This section looks for a minimum direct gap of 0.5 eV, within 0.1 eV, among 9 crystals that contain titanium. We compute the minimum direct gap of each candidate separately, with N12 in VASP.

For each candidate, the formation energy is known from earlier work. The table collects these results.

```
candidate	formation energy (eV/atom)
Zr2TiGeO8 (I-4)	-2.91
TiCdCu2Te4 (I-42m)	-0.23
TiZn2GeO6 (R3)	-1.96
TiZn2SnO6 (R3)	-1.95
TiZn2PbO6 (R3)	-1.67
HfTiZn2O6 (R3)	-2.48
BaTiO3 (cubic perovskite)	-3.06
MgTiO3 (R3c)	-2.89
ZrTiZn2O6 (R3)	-2.44
```

Earlier results for crystals that contain titanium show that those with a higher formation energy mostly have a smaller minimum direct gap. This guides the choice of candidate.

1. TiZn2GeO6 is calculated first. It gives 2.9 eV.
2. The value exceeds the target. A higher formation energy is called for. TiZn2PbO6 has −1.67 eV/atom and gives 1.9 eV.
3. The result is too high. We turn to a higher formation energy and choose TiCdCu2Te4 (−0.23 eV/atom). It yields 0.5 eV.

This meets the target of 0.5 eV, so the search ends here.